### Finding a target gap between filled and empty levels among iron-doped crystals that contain silicon

The task is to find which of 13 iron-doped crystals that contain silicon has a gap between filled and empty levels of 0.292 eV, within 0.040 eV. We calculate the gap between filled and empty levels for one candidate at a time with r2SCAN in the unnamed code. For each candidate, the distance to the site's neighbours is known from previous calculations:

| candidate | crystal structure | defect | mean distance to neighbours (Å) |
|---|---|---|---|
| Zn2SiGeAs4 | I-4 | Fe-doped, cell of 32 atoms | 2.402 |
| In2Si2O7 | C2/m | Fe-doped, cell of 44 atoms | 1.798 |
| Co3IrSi4 | R3 | Fe-doped, cell of 32 atoms | 2.526 |
| CdSiP2 | I-42d | Fe-doped, cell of 40 atoms | 2.401 |
| ZnCu2SiTe4 | I-42m | Fe-doped, cell of 32 atoms | 2.577 |
| Ni2SiO4 | spinel | Fe-doped, cell of 28 atoms | 2.099 |
| SiSn6O8 | F-43m | Fe-doped, cell of 60 atoms | 1.886 |
| BaSi2 | Pnma | Fe-doped, cell of 48 atoms | 2.436 |
| Cu2SiS3 | Cc | Fe-doped, cell of 36 atoms | 2.266 |
| SiO2 | I-42d | Fe-doped, cell of 24 atoms | 1.763 |
| Al2SiGeO7 | Cm | Fe-doped, cell of 44 atoms | 1.754 |
| SiC | zinc blende | Fe-doped, cell of 54 atoms | 1.898 |
| Y2Si2O7 | P2_1/m | Fe-doped, cell of 44 atoms | 1.771 |

The choice is guided by what earlier results show for iron-doped crystals that contain silicon: where the distance to the site's neighbours is larger, the gap between filled and empty levels is mostly smaller.

We start with Fe-doped SiO2, which gives 0.960 eV.

That is too high, so we move to a crystal with a larger distance to the site's neighbours: Fe-doped Cu2SiS3, at 2.266 Å. It gives 0.000 eV.

A linear estimate from the last two results points to a distance to the site's neighbours of roughly 2.113 Å. The closest candidate left is Fe-doped Ni2SiO4, at 2.099 Å, which gives 0.452 eV.

After three runs, the search ends without a match. Going by the results so far and the rule we used to choose candidates, the crystal we want should have a distance to the site's neighbours between 2.099 Å and 2.266 Å, but none of the untried candidates falls in that range. The closest result was the one for Fe-doped Ni2SiO4, at 0.452 eV.